## Search for the biaxial strain in the (110) plane at which IrO2 (rutile) reaches a target volume per atom

The target is a volume per atom of 11.035 Å³ for IrO2 (rutile), with an accepted deviation of 0.010 Å³. The required biaxial strain in the (110) plane is found from a series of PBE calculations in the unnamed plane-wave code. The available settings are limited to 0, +0.5, +1 and +1.5 %, and no runs are possible at other values.

The search is started at +1.5 %, where 11.114 Å³ is found. Because stretching a crystal usually gives it more volume and the current value is too high, +0.5 % is chosen for the next run. It yields 10.951 Å³. From a linear estimate based on the last two results, the target is expected near +1.02 %. The closest setting that can be used is +1 %, where 11.032 Å³ is obtained. This result is accepted as within the tolerance, and the search is concluded.